Determination of the share of Ba replaced by Sr at which BaIF (P4/nmm) attains a target density

The share of Ba replaced by Sr at which the density of BaIF (P4/nmm) reaches 4.563 g/cm³, within 0.040 g/cm³, was sought by calculations at the PBE level with Quantum ESPRESSO. Calculations can be performed only at the following settings: 0, 25, 50, 75 and 100 %.

Initially, 25 % was used, and 4.758 g/cm³ was obtained. The first value lies above the target. To establish which way to proceed, a second run was carried out at 75 %. The result was 4.418 g/cm³. A linear estimate from the two most recent runs gives about 54 %. Since 50 % is the nearest available setting, it was used. The result was 4.577 g/cm³. The target of 4.563 g/cm³ is thus met within the tolerance, and the search is ended after three runs.